# The longitudinal speed of sound of crystals of space group C2/m that contain oxygen and the search for a target value

Among 10 crystals of space group C2/m that contain oxygen, which one has a longitudinal speed of sound of 5.98 km/s to within 0.10 km/s? We calculate the longitudinal speed of sound with SevenNet-0+D3(BJ) in SevenNet 0.13.0, taking one candidate at a time.

For each candidate, the volume per atom is already known from earlier calculations, and we list it below.

<table>
<tr><th>candidate</th><th>volume per atom (Å³)</th></tr>
<tr><td>La2YCu3O6</td><td>17.1</td></tr>
<tr><td>HfTi2SiO8</td><td>10.3</td></tr>
<tr><td>ScInO3</td><td>12.8</td></tr>
<tr><td>ScAlO3</td><td>11.3</td></tr>
<tr><td>YIn2Cu3O6</td><td>14.4</td></tr>
<tr><td>Zr2HfSiO8</td><td>11.6</td></tr>
<tr><td>LuAl2GaO6</td><td>11.4</td></tr>
<tr><td>ScGaO3</td><td>11.9</td></tr>
<tr><td>AlInCu2O4</td><td>12.0</td></tr>
<tr><td>ScAlCu2O4</td><td>11.4</td></tr>
</table>

Among crystals of space group C2/m that contain oxygen, a larger volume per atom mostly goes with a lower longitudinal speed of sound, as earlier results show. This tells us which candidates to try first.

The first candidate is Zr2HfSiO8. Its longitudinal speed of sound is 7.23 km/s. Since the value is too high, we choose YIn2Cu3O6, which has a larger volume per atom of 14.4 Å³. The calculation yields 5.16 km/s. Drawing a straight line through the last two results, we expect the target near a volume per atom of 13.3 Å³. The closest remaining candidate is ScInO3 (12.8 Å³), which yields 5.84 km/s. A linear estimate based on the last two points places the target at a volume per atom of roughly 12.5 Å³. We therefore calculate AlInCu2O4, whose volume per atom of 12.0 Å³ is closest, and obtain 5.99 km/s. This crystal therefore meets the target of 5.98 km/s within the tolerance, and the search ends after four runs.